Which biaxial strain in the (0001) plane gives CdS (wurtzite) the density we want?

At which biaxial strain in the (0001) plane does the density of CdS (wurtzite) reach 4.55 g/cm³, within 0.01 g/cm³? We answer this with PBE calculations in ABINIT 10.8.3. Keep in mind that runs exist for 0, +1, +2 and +3 % only.

The first run, at 0 %, gives 4.60 g/cm³. At this point the result is too high, and stretching a crystal usually lowers its density. The search therefore continues with +2 %, which yields 4.50 g/cm³. From a straight line through the last two points, the target should lie near +1.0 %. The closest setting we can use is +1 %, and there the result is 4.55 g/cm³. That is close enough to the target of 4.55 g/cm³, and we stop after three runs.